The biaxial strain in the (001) plane is sought at which the density of Ni2Pt2Si3Ge (Pm) comes to 10.196 g/cm³, within 0.010 g/cm³. The density is calculated with PBEsol in VASP. The admissible settings are -1.6, -0.8, 0, +0.8 and +1.6 %, and no others.

First run, at 0 %: 10.059 g/cm³. The value so far is too low. Since stretching a crystal usually lowers its density, the next setting is -0.8 %, on the side this indicates. It gives 10.130 g/cm³. By a straight line through the last two points, the target lies at about -1.54 %. Next run at -1.6 %, the nearest possible setting, gives 10.203 g/cm³. The result lies within the tolerance around the target 10.196 g/cm³. The search stops after three runs.